Which strain along [001] under uniaxial stress gives PtIrWMo (Pmm2) a transverse strain of 0.251 %, to within 0.050 %? This is determined by calculations with PBE in CP2K 2026.2. Runs are possible at -2, -1, +1 and +2 % only.

A first calculation at +1 % yields -0.224 %.

The search moves to -1 %, because the value is too low and a crystal that is stretched in one direction usually shrinks across it. At -1 % the result is 0.232 %. That meets the target of 0.251 %. Search complete.